Goal: find among 14 crystals of space group Pbca a crystal whose volume per atom is 19.212 Å³, within 0.400 Å³. Each candidate was calculated separately with PBEsol in the unnamed code.

For each candidate, the mean atomic mass was known beforehand:

```
candidate  mean atomic mass (u)
LaTaO4                     64.0
ZnAs                       70.2
NbAs2O6                    37.6
NbO2                       41.6
SnO2                       50.2
VO2                        27.6
NbBi2O6                    67.4
NbP2O6                     27.9
NbSb2O6                    48.0
In2O3                      55.5
AuSn2                     144.8
GeO2                       34.9
TiO2                       26.6
PdS2                       56.8
```

We used a trend from earlier results for crystals of space group Pbca: those with a higher mean atomic mass mostly have a larger volume per atom.

For TiO2, the first candidate, the result was 10.636 Å³.

The result fell short of the target, so we went to ZnAs, whose mean atomic mass of 70.2 u is higher. It gave 19.010 Å³.

This crystal met 19.212 Å³, which ended the search after two runs.